## Target band gap of TiO2 (C2/m) and the corresponding strain along [010] under uniaxial stress

At what strain along [010] under uniaxial stress does TiO2 (C2/m) have a band gap of 2.72 eV, within 0.01 eV? This is determined by calculation, using LDA in VASP. All structures were first relaxed at the r2SCAN level. The settings that can be calculated are -3, -2, -1 and 0 %. Values in between cannot be run.

Starting at 0 %, the value obtained is 2.67 eV. The initial run was made at a limit of the range, and its value is below the target. With only one side left to explore, the next run is −1 %. The result is 2.71 eV. The result is within tolerance of the target of 2.72 eV, and the search closes here.